### Setting the mean nearest-neighbour distance of GaInAs2 (Cm) by biaxial strain in the (001) plane

The aim here is to find the biaxial strain in the (001) plane at which GaInAs2 (Cm) has a mean nearest-neighbour distance of 2.497 Å, give or take 0.001 Å. Each run uses PET-MAD-S 1.6 in UPET. The available settings are limited to -3, -2, -1 and 0 %.

We start at -3 %, which gives 2.471 Å.
-1 % comes next, because the value is too low and stretching a crystal usually moves its atoms apart. This run gives 2.489 Å.
Using a straight line through the two latest runs, the estimate is about -0.1 %. The nearest setting available is 0 %. Result: 2.497 Å.
This result is within tolerance, and the search is done.